At which thickness of a film with (110) faces does the density of states near the Fermi level of YAl (CsCl type) come to 0.516 states/eV per atom, within 0.009 states/eV per atom? Runs with PBEsol in FLEUR were made to find out. Runs were possible only at the following settings: 7.6, 10.1, 12.6 and 15.1 Å.

The run at 15.1 Å came first and gave 0.499 states/eV per atom. With the first run already at the end of the available settings and its result too low, only one side was left to search. The run at 10.1 Å followed and gave 0.594 states/eV per atom.

The runs at 10.1 Å and 15.1 Å lay on either side of the target, so 12.6 Å came next, with 0.521 states/eV per atom. With this the target was reached within the tolerance. The search took three runs in total.